The question was which of 11 crystals of two elements had a heat capacity at 300 K of 21.1 J/(K·mol of atoms), within 0.3 J/(K·mol of atoms). We calculated the heat capacity at 300 K one candidate at a time, with r2SCAN in VASP. The table shows the mean nearest-neighbour distance of the candidates, as found in earlier calculations.

| candidate | structure | mean nearest-neighbour distance (Å) |
|---|---|---|
| NbMo | Cmmm | 2.77 |
| AlAs | P4_2/mnm | 2.44 |
| ZrO2 | P4_2/nmc | 2.08 |
| La2O3 | R-3c | 2.40 |
| CaCl2 | Pbcn | 2.73 |
| HgTe | zinc blende | 2.85 |
| InAu2 | I4/mmm | 2.82 |
| FeSi | CsCl type | 2.36 |
| Ga2Pd | antifluorite | 2.56 |
| SiC | P6_3mc | 1.88 |
| GeO2 | Pa-3 | 1.92 |

Among crystals of two elements, a larger mean nearest-neighbour distance had mostly gone with a higher heat capacity at 300 K in earlier results. We used this to choose.

The search began with La2O3, which gave 21.9 J/(K·mol of atoms). That was too high. So a crystal with a smaller mean nearest-neighbour distance came next: FeSi, with 2.36 Å. It gave 21.1 J/(K·mol of atoms). This was the one. It met the target of 21.1 J/(K·mol of atoms), and the search ended after two runs.